Using VASP 6.6.1 and r2SCAN+D3(BJ), we sought the strain along [11-20] under uniaxial stress at which the lattice thermal conductivity at 300 K of MoS2 (P6_3/mmc) comes to 64.15 W/(m K), with a tolerance of 0.30 W/(m K). The calculations are limited to -1, 0, +1 and +2 %.

At +1 %, the starting value is 65.11 W/(m K). The value is too high. With only one point, the direction is unclear, so we try −1 %, which gives 68.47 W/(m K). A straight line through the last two runs reaches the target near +1.6 %. The nearest available setting, +2 %, gives 63.42 W/(m K). No setting meets the target. +1 % and +2 % are neighbouring settings whose results bracket 64.15 W/(m K), but neither is within tolerance. The closest is +2 %, with 63.42 W/(m K), and a straight line between the two reaches the target at about +1.6 %.